To find a crystal with a change in volume per atom of 1.2 %, within 0.1 %, among 9 point defects in crystals that contain aluminium, the candidates are calculated successively with PBE+D3(BJ) in Quantum ESPRESSO.

The distance to the site's neighbours of each candidate is known from earlier calculations and is listed below.

| candidate | crystal structure | defect | mean distance to neighbours (Å) |
|---|---|---|---|
| Al2AsP | P-4m2 | 25% S | 2.433 |
| AlN | wurtzite | 25% C, −0.5% biaxial strain in the (0001) plane | 1.994 |
| AlBN2 | Cm | Hg-doped, cell of 36 atoms | 2.164 |
| AlGa3Sb4 | P-43m | 25% Ge | 2.474 |
| AlAs | rock salt | 12.5% Zn | 2.630 |
| Al2PN | R3m | In-doped, cell of 28 atoms | 2.191 |
| Al2SeS | P-6m2 | Br-doped, cell of 32 atoms | 2.637 |
| Al4TeSeS2 | P3m1 | 25% Zn | 2.334 |
| AlInAs2 | P-4m2 | 25% Si | 2.525 |

In earlier results for point defects in crystals that contain aluminium, the distance to the site's neighbours and the change in volume per atom mostly move in opposite directions, those with a larger distance to the site's neighbours having a smaller change in volume per atom. This serves as a guide to the choice.

1. The first candidate is AlN with 25% C, for which the change in volume per atom comes out as 4.2 %.
2. Since the value exceeds the target, the next candidate should have a larger distance to the site's neighbours. The choice falls on Al4TeSeS2 with 25% Zn (2.334 Å), which gives -1.3 %.
3. A linear estimate from the last two results suggests a distance to the site's neighbours of roughly 2.179 Å. Among the candidates left, In-doped Al2PN (2.191 Å) is nearest, and its calculation yields 2.0 %.

On the basis of the results obtained so far and the criterion that guided the search, the desired crystal would be expected to have a distance to the site's neighbours between 2.191 Å and 2.334 Å. None of the remaining candidates falls within this interval, and the search therefore ends without a match. The closest result was that of In-doped Al2PN, at 2.0 %.